For SrTiO3 (cubic perovskite), the aim was to find the uniaxial strain along z at which the pressure reaches −2.97 GPa, to within 0.20 GPa. The calculations were made with PBE in the unnamed code. As it stands, we can compute results at +0.6, +1.2, +1.8, +2.4 and +3 % and at no other settings.

A first run at +1.2 % gave a value of −1.94 GPa. With the result too high, I relied on the fact that stretching a crystal lowers the pressure in it. That points towards +2.4 %, which gave −3.69 GPa. Drawing a straight line through the last two results, one arrives at about +1.91 %. The closest setting available is +1.8 %, and it gave −2.84 GPa. With this result the target is met within the tolerance, after three runs.